For TaB2 (P6/mmm), the share of Ta replaced by V was sought at which the transverse speed of sound equals 6.7 km/s, within 0.1 km/s. The answer was obtained from PET-OMAD-S calculations in UPET 0.3.1. The answer has to be looked for among 0, 33.3, 66.7 and 100 %, since runs are possible at these settings only.

At 0 %, the first run gave 3.8 km/s.

Since the first run already used an extreme setting and its value came out too low, the search could only continue in one direction. The next run was made at 66.7 %, which gave 5.2 km/s.

The last step went the right way but not far enough, so 100 %, further on, was run next. It gave 6.7 km/s.

With this result the target of 6.7 km/s is reached within the tolerance, and the search was ended after three runs.